A search among crystals that contain magnesium for a given band gap

The task is to find, among 11 crystals that contain magnesium, a crystal with a band gap of 4.70 eV, within 0.20 eV. Candidates are calculated one at a time with r2SCAN in VASP.

Each candidate is listed below with its mean atomic mass, which is already known.

```
candidate,structure,mean atomic mass (u)
Mg2Sn,antifluorite,56
MgO2,Pa-3,19
MgO,Cm,20
Mg3ZnS4,I-42m,33
MgH2,P4_2/mnm,9
Na4MgSn,F-43m,39
KMgI3,cubic perovskite,89
RbMgSbO3,R3m,47
MgTe,P6_3/mmc,76
Mg3ZnTe4,I4/mmm,81
MgW,Cmmm,104
```

Earlier results for crystals that contain magnesium show that a higher mean atomic mass mostly comes with a smaller band gap. This trend guides the choice of candidates.

1. The first candidate is Mg2Sn, with a calculated band gap of 0.18 eV.
2. Too low. Moving to a lower mean atomic mass, the next candidate is MgO2 (19 u), with a result of 4.68 eV.

The search ends here, since this crystal meets the target within the tolerance.